### Dependence of the density of Bi2SeO2 (I4/mmm) on share of Bi replaced by Sc

The question is at which share of Bi replaced by Sc the density of Bi2SeO2 (I4/mmm) reaches 4.6 g/cm³, within 0.2 g/cm³. Calculations with PBEsol in the unnamed plane-wave code answer it. Calculations are available only at 0, 25, 50, 75 and 100 %, so the answer must be chosen from these settings.

At 25 %, the starting point, the result is 8.5 g/cm³. The value is too high so far, and the direction of change is not yet known, so 75 % is tried next. The result is 6.1 g/cm³. A further step in the same direction, to 100 %, gives 4.6 g/cm³, the last one having fallen short of the target. The result is within the tolerance, which ends the search after three runs.